Task: find which of 10 crystals of three elements had a mean nearest-neighbour distance of 2.30 Å, within 0.03 Å. The mean nearest-neighbour distance was calculated with HSE12s in the unnamed plane-wave code, one candidate at a time.

Known beforehand, the mean atomic mass of each candidate is listed below.

```
candidate  structure  mean atomic mass (u)
SrZnSi      P6_3/mmc                    60
MgGa3Pt         I4mm                    86
VNi4Mo          Pmmn                    64
TiMoSi4         F222                    43
NiCu4Sn           C2                    72
NiAgO2          R-3m                    50
SrPdAs      P6_3/mmc                    90
BaZnSi      P6_3/mmc                    77
AlWS4           C2/m                    57
TaVB4           Pmma                    46
```

Guide for the choice: in earlier results for crystals of three elements, those with a higher mean atomic mass mostly also had a larger mean nearest-neighbour distance.

The first crystal calculated was BaZnSi, with a result of 2.87 Å. Above target, so the search went to TaVB4, whose mean atomic mass of 46 u is lower. Result: 1.93 Å. From a straight line through the last two points, the target lay at a mean atomic mass of about 58 u. AlWS4, at 57 u, was the closest match left, and it gave 2.31 Å. The value fell within the tolerance, so the search ended with this crystal.